Which share of P replaced by Sb brings the mean nearest-neighbour distance of GaP (wurtzite) to a set value?

For GaP (wurtzite), find the share of P replaced by Sb that gives a mean nearest-neighbour distance of 2.36 Å, to within 0.01 Å. You compute each setting with r2SCAN in VASP. For this task, you pick your runs from 0, 25, 50, 87.5 and 100 % and from nothing else.

At 100 %, the first calculation yields 2.65 Å. The first value is too high, and the setting behind it already lies at the edge of the range. The remaining candidates all lie on one side, and 50 % comes next. It yields 2.44 Å.

Drawing a straight line through the last two results puts the target near 31 %. The run at 25 %, the nearest setting, gives 2.40 Å. The value moved toward the target but did not reach it. You continue to 0 % and get 2.36 Å. The value is within the tolerance, and the search ends after four runs.